This entry follows a search among 12 crystals that contain aluminium for a maximum zone-centre phonon frequency without LO shift of 297.6 cm⁻¹, to within 20.0 cm⁻¹. Each candidate was calculated in turn with PBE in Quantum ESPRESSO.

Below are the candidates with their mean atomic mass, a property known in advance.

```
candidate          mean atomic mass (u)
AlInP2 (P3m1)                        51
Al2GaAs3 (I-4m2)                     58
AlBAs2 (P-4m2)                       47
AlInBiSb (R3m)                      118
AlGaInP3 (P3m1)                      51
YAl3N4 (Cmmm)                        28
Ba2NbAlO6 (Fm-3m)                    49
Al2GaAs2P (I-4m2)                    51
LuAl2BiO6 (Fm-3m)                    53
Al3InSb4 (P-43m)                     85
LaAlO3 (R-3c)                        43
Al2NiRu (P4/mmm)                     53
```

Within crystals that contain aluminium, the mean atomic mass and the maximum zone-centre phonon frequency without LO shift have mostly moved in opposite directions in earlier results: a higher mean atomic mass, a lower maximum zone-centre phonon frequency without LO shift. That helps decide where to look.

The search begins with Al2GaAs2P, which gives 405.1 cm⁻¹. The result lies above the target. We therefore moved to a higher mean atomic mass and tried Al2GaAs3 (58 u), which gives 374.6 cm⁻¹. The last two results, joined by a straight line, suggest a mean atomic mass of about 76 u. The nearest candidate still available is Al3InSb4 at 85 u. It gives 310.2 cm⁻¹. That matches the target of 297.6 cm⁻¹, and the search ends with this crystal.